## Search for a specified bulk modulus in crystals that contain arsenic

Using PBEsol in the unnamed code, we calculate the bulk modulus of 11 crystals that contain arsenic one by one until a value of 53.86 GPa, within 1.00 GPa, is found.

Values of mean nearest-neighbour distance for all candidates, known from earlier calculations, are collected in the table below.

\begin{tabular}{lrr}
\hline
candidate & structure & mean nearest-neighbour distance (Å) \\
\hline
Ga3InAs2P2 & Pm & 2.3971 \\
Al4GaAs5 & I-4 & 2.4552 \\
Ba3LaAs2 & Immm & 3.2584 \\
ThSc3As4 & Pm-3m & 2.8095 \\
AlGa2AsP2 & P3m1 & 2.3720 \\
In3SbAsP & Imm2 & 2.6389 \\
Al2Ga4As3P3 & P1 & 2.3832 \\
AlGaIn2SbAs3 & Pm & 2.5346 \\
In7Sb6As & R3m & 2.7799 \\
Al6Sb3AsP2 & Pmm2 & 2.5052 \\
GaIn4As2P3 & Imm2 & 2.5257 \\
\hline
\end{tabular}

Among crystals that contain arsenic, a larger mean nearest-neighbour distance mostly goes with a lower bulk modulus, according to earlier results. The search uses this trend. For Al4GaAs5, the first candidate, the bulk modulus comes out as 71.69 GPa. The value is too high. We therefore turn to In7Sb6As, whose mean nearest-neighbour distance is larger at 2.7799 Å, and obtain 44.21 GPa. The linear estimate from the last two results places the target near a mean nearest-neighbour distance of 2.6659 Å. The closest remaining candidate is In3SbAsP, at 2.6389 Å, which yields 53.61 GPa. This matches the target of 53.86 GPa, so the search ends with this crystal.